# The band gap of PbF2 (Pnma) as a function of thickness of a film with (001) faces, and where it hits the target

At which thickness of a film with (001) faces does the band gap of PbF2 (Pnma) reach 4.359 eV, within 0.007 eV? We answer this with PBEsol calculations in GPAW. The settings available for the runs are 3.8, 7.6, 11.5 and 15.3 Å, and no others.

We start at 11.5 Å and get 4.242 eV. That is too low. One run does not show which way to go, so a second run follows at 3.8 Å. It gives 4.361 eV. That result is close enough to the target of 4.359 eV, and we stop after two runs.